# Search among crystals of space group Fm-3m that contain fluorine for a target band gap

This section records a search among 10 crystals of space group Fm-3m that contain fluorine for one with a band gap of 7.27 eV, within 0.30 eV. Each candidate was calculated in turn with optB88-vdW in CP2K.

For each candidate, the mean nearest-neighbour distance is already known from earlier calculations. I collect these values in the following table.

| candidate | mean nearest-neighbour distance (Å) |
|---|---|
| Cs2TeBrF6 | 2.46 |
| Cs2SBrF6 | 2.24 |
| K2TeBrF6 | 2.44 |
| Cs2SeBrF6 | 2.33 |
| K2NaScF6 | 2.23 |
| Rb2TeBrF6 | 2.45 |
| LuYF6 | 2.15 |
| K2NaInF6 | 2.30 |
| K2NaAlF6 | 2.08 |
| K2NaRhF6 | 2.21 |

I relied on a trend seen in earlier results for crystals of space group Fm-3m that contain fluorine: where the mean nearest-neighbour distance is larger, the band gap mostly falls.

The first candidate is Cs2SeBrF6, and its band gap comes out as 0.00 eV. That is too low, so I turned next to a crystal with a smaller mean nearest-neighbour distance: K2NaAlF6, whose mean nearest-neighbour distance is 2.08 Å. It gives 7.31 eV. I therefore take this crystal as the answer to the search, after two runs in total.